At which strain along [100] under uniaxial stress does the uniaxial stress of TiTaCo6 (P4/mmm) reach 4.08 GPa, within 0.70 GPa? Calculations with PBEsol in SIESTA are used to find it. The choice of setting is restricted to -3, -1.5, +1.5 and +3 %.

Run 1, at −3 %: −6.84 GPa.

The result so far is too low, and more stretching needs more tensile stress. This points to +1.5 %. Result: 3.76 GPa. This matches the target within tolerance. Two runs in total.